In this example we wanted to know at which biaxial strain in the (001) plane the volume per atom of CoSi2 (fluorite) reached 12.500 Å³, within 0.010 Å³. We answered this with PBEsol calculations in GPAW 26.7.0. We restricted ourselves to -1, -0.5, 0, +0.5 and +1 %, because no calculations could be carried out at any other setting.

The first run, at 0 %, gave 12.591 Å³. We were too high at this stage. Since stretching a crystal usually gives it more volume, we moved to -1 %, on the side that should correct this. That run gave 12.495 Å³. This met the target of 12.500 Å³ within the tolerance, so we stopped. Interpolating between the runs, we estimated that exactly 12.500 Å³ would be reached at about -0.948 %.